### Setting the mean nearest-neighbour distance of AlGaInN3 (P3m1) by strain along [0001] under uniaxial stress

Objective: find the strain along [0001] under uniaxial stress at which the mean nearest-neighbour distance of AlGaInN3 (P3m1) reaches 1.958 Å, within 0.002 Å. Method: PBEsol calculations in VASP 6.6.1. Runs are available only at the following settings: -2.4, -1.2, 0, +1.2 and +2.4 %.

A first calculation at 0 % returns 1.949 Å. Value so far: too low. Known behaviour: stretching a crystal usually moves its atoms apart. Next setting: +1.2 %, result 1.958 Å. The target of 1.958 Å is met within tolerance, and the search stops here.